## Selection by volume per atom from crystals that contain bismuth

Candidates are taken from 11 crystals that contain bismuth and calculated one by one with VASP 6.6.1 at the PBE level, until one has a volume per atom within 0.600 Å³ of 15.588 Å³.

Known values of mean atomic mass for all candidates:

| candidate | structure | mean atomic mass (u) |
|---|---|---|
| ZnSiBi2 | P3m1 | 128 |
| Ca3BiPO7 | I4mm | 39 |
| NiAuSnBi | P3m1 | 146 |
| KBiO3 | R-3c | 59 |
| Bi4TeSO4 | P4/mmm | 106 |
| Ge2BiSb3S8 | C222 | 70 |
| Li6AgBiO6 | R-3m | 32 |
| Ta4AgBiO12 | P-1 | 68 |
| Ga3Au3Bi2 | Pmm2 | 152 |
| Dy18MnFe2Bi6 | Amm2 | 161 |
| LiBiO2 | R-3m | 62 |

Trend used for selection, valid for crystals that contain bismuth: a higher mean atomic mass usually goes with a larger volume per atom, according to earlier results.

Bi4TeSO4 is calculated first. Result: 19.562 Å³. Since the value is above the target, Ge2BiSb3S8 is chosen for its lower mean atomic mass (70 u). Result: 23.832 Å³. The result for Ge2BiSb3S8 moved away from the target, contrary to the rule of thumb. Mean atomic mass is therefore not the only factor. Since the value is above the target, Li6AgBiO6 is chosen for its lower mean atomic mass (32 u). Result: 10.811 Å³. Linear estimate from the last two results: mean atomic mass ≈ 46 u. Nearest remaining candidate: Ca3BiPO7 (39 u), result 14.714 Å³. Too low. Next candidate with a higher mean atomic mass: KBiO3 (59 u), result 15.440 Å³. The result matches 15.588 Å³, so this crystal is the one sought. The search ends after five runs.